This part asks at which biaxial strain in the (001) plane the minimum direct gap of PtS (P4_2/mmc) comes to 1.638 eV, with a tolerance of 0.008 eV. To answer this, calculations were run with HSE06 in VASP. A separate method, PBEsol, was used to relax the crystal structures before these calculations were made. Calculations can only be carried out at the following settings: -3, -2, -1 and 0 %.

Starting at 0 %, the calculated value is 1.802 eV.

Since the first result was too high and it came from the setting at the very end of the range, the search had to move in the only direction left. This led to -2 %, which gave 1.705 eV.

Following a straight line through the last two points, the target should be reached at about -3.4 %. At -3 %, the closest setting available, the result is 1.635 eV.

This result is close enough to the target of 1.638 eV, and the search stops after three runs.